The question here is which of the 9 crystals of space group P-3m1 comes to a bulk modulus of 31.8 GPa, to within 4.0 GPa. Calculations are done one candidate at a time, with SevenNet-0 in SevenNet. Earlier calculations give the following values of mean nearest-neighbour distance for the candidates:

| candidate | mean nearest-neighbour distance (Å) |
|---|---|
| Ba3NbSn2O9 | 2.2559 |
| AgAu5Sn6 | 2.8902 |
| VMnSb2 | 2.7383 |
| VMnAs2 | 2.5170 |
| VMnBi2 | 2.8598 |
| Ba2GeTe3 | 3.3246 |
| LaAl2BiO6 | 1.9803 |
| Ce2GdO3 | 2.4674 |
| HfNbN2 | 2.2279 |

Earlier results for crystals of space group P-3m1 show that those with a larger mean nearest-neighbour distance mostly have a lower bulk modulus, and this guided the choice of candidates.

1. Starting with Ba3NbSn2O9, the calculated bulk modulus is 105.2 GPa.
2. The value is above the target, so VMnSb2 is chosen for its larger mean nearest-neighbour distance of 2.7383 Å. Its result is 86.3 GPa.
3. Too high. Moving to a larger mean nearest-neighbour distance, the search takes AgAu5Sn6, at 2.8902 Å, which returns 67.1 GPa.
4. On a linear estimate the target corresponds to a mean nearest-neighbour distance of about 3.1695 Å. Among those left, Ba2GeTe3 lies closest with 3.3246 Å. Its result is 32.3 GPa.

The search ends with this crystal, whose result is within the tolerance.